# Search over pressure for a target lattice parameter c of Cu6PtIr3 (P-6m2)

This section finds the pressure giving Cu6PtIr3 (P-6m2) a lattice parameter c of 21.04 Å, within 0.01 Å, using PBEsol calculations in GPAW. No runs are provided outside the set 0, 2, 4, 6 and 8 GPa.

Starting value: 21.10 Å at 4 GPa.
The current value is too high. Since pressure usually shortens the lattice parameters, the next setting is 8 GPa, which gives 20.97 Å.
The last two runs, joined by a straight line, give an estimate of 5.8 GPa. At 6 GPa, the nearest setting available, the result is 21.03 Å.
The result matches 21.04 Å within the tolerance. The search ends after three runs.